Screening of crystals that contain sulfur for a target formation energy

Sought: which of 16 crystals that contain sulfur has a formation energy of -0.918 eV/atom, within 0.050 eV/atom. The formation energy is calculated with r2SCAN+D3(BJ) in the unnamed code, one candidate at a time. The candidates and their mean nearest-neighbour distance, taken from earlier calculations:

| candidate | mean nearest-neighbour distance (Å) |
|---|---|
| H2C6S2I2O (P-1) | 1.426 |
| Ti2Sn2SeS7 (P3m1) | 2.508 |
| WS2 (R3m) | 2.404 |
| Zn2SeS (Cm) | 2.351 |
| ZrSi3S8 (P-3m1) | 2.353 |
| TaWS4 (R3m) | 2.434 |
| Ti4Te5S3 (Cm) | 2.550 |
| H3C4S2NO (P-1) | 1.294 |
| Zr4Te5S3 (Cm) | 2.693 |
| Zn6Se5S (P31m) | 2.391 |
| Zr2Sn2SeS7 (P3m1) | 2.580 |
| Hf4Te7S (P3m1) | 2.766 |
| Sn4TeS7 (P3m1) | 2.602 |
| Zr3SiS8 (P-3m1) | 2.434 |
| BaTiS3 (P4mm) | 2.533 |
| Ga8Se5S3 (P3m1) | 2.405 |

Among crystals that contain sulfur, a larger mean nearest-neighbour distance has mostly gone with a lower formation energy in earlier results. The choice is guided by this. For Zr4Te5S3, taken first, the formation energy is -1.348 eV/atom. Too low. Next comes Zn2SeS, whose mean nearest-neighbour distance is smaller (2.351 Å). Result: -0.921 eV/atom. The crystal sought has been found.